Calculations with PBE+D3(BJ) in CP2K are used to find the biaxial strain in its plane that brings the ionisation energy of PbI2 (single layer) to 6.394 eV, within 0.008 eV. Calculations are available only at the following settings: -1, 0, +1 and +2 %.

The run at +2 % comes first and gives 6.495 eV. Because the first setting lay at the limit of the range and the value came out too high, only one side is left to search. The run at +1 % gives 6.442 eV. By a linear estimate, the target lies at about +0.1 %. The next run uses the nearest available setting, 0 %, and gives 6.393 eV. The target of 6.394 eV is thus met within the tolerance, and the search stops here.